# Finding the biaxial strain in the (001) plane at which LaClO (P4/nmm) reaches a given strain normal to the plane

At which biaxial strain in the (001) plane does the strain normal to the plane of LaClO (P4/nmm) reach -3.487 %, within 0.400 %? Calculations with CHGNet 0.3.0+D3(BJ) in the chgnet package answer this. We can run at -3, -1.5, +1.5 and +3 % and at no other setting.

The first run, at -1.5 %, gives 1.750 %. The current value is too high. A crystal that is stretched in a plane usually gets thinner across it, so +3 % is the next choice, and it gives -3.667 %.

That is within tolerance, so no further run is needed. The search took two runs. Exactly -3.487 % would follow at roughly +2.85 %, interpolated between runs.